# Candidate search for a specified ionisation energy among films that contain phosphorus

Calculations with HSE06 in VASP were run on one candidate at a time to find which of 14 films that contain phosphorus had an ionisation energy of 6.43 eV, within 0.04 eV. All structures used here had been relaxed beforehand with PBE. For each candidate, band gap was available from earlier calculations and is shown here.

| candidate | crystal structure | film | band gap (eV) |
|---|---|---|---|
| In2PN(11-20) | P3m1 | 5.8 Å | 1.28 |
| Al3AsP2(11-20) | P3m1 | 3.9 Å | 2.93 |
| Al5AsP3N(100) | – | 8 Å, N at the surface | 2.05 |
| Al2PN(11-20) | P3m1 | 5.2 Å | 2.30 |
| Al5B5As8P2(11-20) | – | 9 Å, P at the surface | 1.03 |
| K4ZnP2(11-20) | R-3m | 11.3 Å | 1.10 |
| AlGa2B2P5(11-20) | R3m | 7.2 Å | 1.66 |
| In2SbP(11-20) | P3m1 | 6.7 Å | 1.30 |
| Al5AsP4(100) | I-4 | 17.6 Å | 1.15 |
| In3As2P(11-20) | P3m1 | 8.6 Å | 1.56 |
| Al4GaP5(11-20) | R3m | 3.9 Å | 2.96 |
| AlGa2SbP2(11-20) | P3m1 | 4.1 Å | 2.51 |
| Mg2Sn2As3P(11-20) | – | 9 Å, P at the surface | 1.16 |
| In4SbAsP2(11-20) | – | 9 Å, As at the surface | 1.40 |

Among films that contain phosphorus, a larger band gap had mostly gone with a higher ionisation energy in earlier results, and the choice was guided by this.

Starting with In2PN(11-20), the result was 5.69 eV.

The result was below the target, so the next candidate had a larger band gap. This was Al5AsP3N(100) (2.05 eV), which gave 5.66 eV.

Al5AsP3N(100) went against the expected trend, moving the result away from the target. Since band gap did not account for this alone, the search continued. Since the last result fell short of the target, AlGa2SbP2(11-20) was tried next, as its band gap of 2.51 eV was larger. It gave 5.91 eV.

To bring the value up toward the target, Al4GaP5(11-20) was taken next for its larger band gap of 2.96 eV. The result was 6.45 eV.

The tolerance was met with this crystal, and the search ended.